Which of the crystals of four elements has the wanted Debye temperature

We seek, among 13 crystals of four elements, a crystal whose Debye temperature is 250.4 K, to within 20.0 K. Candidates are calculated one after another with PBEsol in VASP 6.6.1. The following table gives the volume per atom of the candidates. The values come from earlier calculations.

| candidate | structure | volume per atom (Å³) |
|---|---|---|
| NbCu3Se3S | R3m | 21.4 |
| Mg3HgSe2S2 | Pmm2 | 25.0 |
| LaScInN3 | I4mm | 14.2 |
| CsKPdF6 | F-43m | 18.1 |
| ZnWPb2O6 | Fm-3m | 12.7 |
| AlCuIrRu | P4mm | 13.0 |
| V2ZnCdO7 | C2 | 12.9 |
| Mg2Cu2SnSb | P-4m2 | 19.4 |
| Ga3InSbAs3 | Cm | 25.5 |
| YSc2AlN4 | R-3m | 11.2 |
| InSiCN | P3m1 | 12.5 |
| Hf3TiNi4Si4 | P-43m | 15.2 |
| B7As2P3N2 | Imm2 | 10.4 |

Among crystals of four elements, a larger volume per atom has in earlier results mostly gone together with a lower Debye temperature. The search draws on this tendency.

For InSiCN, the first candidate, the calculation yields 599.3 K. The result exceeds the target. We therefore turn to NbCu3Se3S, whose volume per atom of 21.4 Å³ is larger. Its value is 261.2 K. This value is close enough to the target of 250.4 K. The search among the crystals ends here.